Screening crystals of space group Cm by band gap

Question: which of the 11 crystals of space group Cm reaches a band gap of 0.82 eV, within 0.07 eV? It is answered by calculating one candidate at a time with r2SCAN in GPAW. All structures come from an earlier relaxation with PBE, a different method. Already available for every candidate is its mean atomic mass:

```
candidate	mean atomic mass (u)
SiGe2PbS5	60
Zn4TeSe3	78
Al6SbAs4P	51
CrWP4	60
GaIn3As2P2	78
TaNbAs3P	88
Ga3AlN4	37
Bi2SeC	127
GaInN2	53
ScAlIn2N4	45
Al3BiO6	39
```

To choose the next candidate, use the trend seen earlier for crystals of space group Cm: those with a higher mean atomic mass mostly have a smaller band gap.

First comes Bi2SeC. Its band gap is 0.00 eV. To bring the value up, TaNbAs3P is taken next, since its mean atomic mass is lower (88 u). The result is 0.00 eV. Since the value is too low, the search moves to a lower mean atomic mass. The choice is SiGe2PbS5 (60 u), which gives 0.81 eV. The search therefore ends here, after three runs, with the crystal that reaches 0.82 eV.